Pressure required for a given Fermi velocity of Ir (fcc)

For Ir (fcc), the pressure is varied until the calculated Fermi velocity equals 8.102 ×10⁵ m/s within 0.010 ×10⁵ m/s. All runs use PBEsol in the unnamed code. Calculations are available only at the following settings: 0, 2.5, 5 and 10 GPa.

An initial run is made at 5 GPa and gives 8.166 ×10⁵ m/s. The result lies above the target. To establish the direction, a second run is carried out at 10 GPa, which yields 8.303 ×10⁵ m/s. The linear estimate based on the last two runs is approximately 2.7 GPa. The closest setting that can be used is 2.5 GPa, and it yields 8.095 ×10⁵ m/s. This meets the tolerance, and the search is complete after three runs.